## Finding the biaxial strain in the (0001) plane that gives Sb2Te3 (R-3m) a target maximum zone-centre phonon frequency without LO shift

For Sb2Te3 (R-3m), the maximum zone-centre phonon frequency without LO shift should come to 174.51 cm⁻¹, within 0.70 cm⁻¹. Calculations with PBE+D3(BJ) in VASP 6.6.1 determine the biaxial strain in the (0001) plane needed. Calculations are available only at the following settings: -2, -1, 0, +1 and +2 %.

The first run, at +2 %, gives 160.29 cm⁻¹. The opening run took the outermost setting and fell short of the target. This leaves a single direction open. Moving to +1 % gives 163.95 cm⁻¹. The last two runs, joined by a straight line, point to about −1.9 %. The run at −2 %, the nearest setting, gives 174.85 cm⁻¹. The result is close enough to the target of 174.51 cm⁻¹, and the search stops here.